For ScInN2 (C2/m), the biaxial strain in the (001) plane required for an in-plane stress of 4.14 GPa within 0.80 GPa is located by successive PET-MAD-S 1.6 runs in UPET. Calculations are available only at the following settings: -2, -1, +1 and +2 %.

At +2 %, the initial calculation yields 7.78 GPa. It is known that more stretching needs more tensile stress. As the value so far is too high, the search moves to -1 %, which gives -4.34 GPa. The linear estimate is +1.1 %. The nearest setting, +1 %, is calculated next and gives 3.98 GPa. The target of 4.14 GPa is thus reached within tolerance after three runs.